Matching a target shear modulus within crystals that contain copper

A crystal is sought among 12 crystals that contain copper whose shear modulus lies within 1.00 GPa of 26.29 GPa. The candidates are calculated in turn with EAM, run in LAMMPS. Earlier calculations have already determined the volume per atom of each candidate. These values are listed here.

```
candidate   structure  volume per atom (Å³)
Co2Ni2CuPd       P3m1                11.960
CoNi2Cu2Pt       P3m1                11.801
CoNiCu2          P2/c                11.516
Cu3Ag3Pt         Cmcm                14.345
Ti2CoCu        P4/mmm                14.446
NiCu2Pt            Cm                11.732
Ni2Cu4Pt          R3m                11.873
CoCuPdPt         Pmmm                12.949
Co2Ni2Cu         R-3m                11.162
Ti2AlCu        P4/mmm                16.032
CoCu2Ag        P4/mmm                13.390
CoNiCuPt         Pmmm                11.710
```

For crystals that contain copper, earlier results suggest that a larger volume per atom usually comes with a lower shear modulus, so the choice follows that trend.

1. The calculation for CoCu2Ag, the first candidate, gives a shear modulus of 38.07 GPa.
2. The last value is too high. Choosing a larger volume per atom leads to Ti2CoCu, with a volume per atom of 14.446 Å³, which gives 32.28 GPa.
3. A linear estimate places the target near a volume per atom of 15.538 Å³. The next candidate is Ti2AlCu (16.032 Å³), the closest of those remaining, with a result of 26.45 GPa.

With a result this close to 26.29 GPa, this crystal is the one looked for, and the search is complete.